Adjusting biaxial strain in the (010) plane to reach a chosen volume per atom for Mg2GaAgSe4 (Pmn2_1)

Aim: find the biaxial strain in the (010) plane at which Mg2GaAgSe4 (Pmn2_1) has a volume per atom of 25.84 Å³, within 0.04 Å³. The runs use r2SCAN+D4 in VASP. For reference, the available settings are 0, +1.2, +2.4 and +3.6 %, and no others.

At 0 % the calculation returns 25.30 Å³. Because stretching a crystal usually gives it more volume, and the current value is too low, +1.2 % is the setting to try next. It gives 25.58 Å³.

On a straight line through the last two results, the target would lie at about +2.3 %. The nearest setting to hand is +2.4 %. It gives 25.85 Å³. That is within the tolerance of the target, so the search stops here after three runs.

Full list of runs, earliest at the top:

| strain (%) | volume per atom (Å³) |
|---|---|
| 0 | 25.30 |
| 1.2 | 25.58 |
| 2.4 | 25.85 |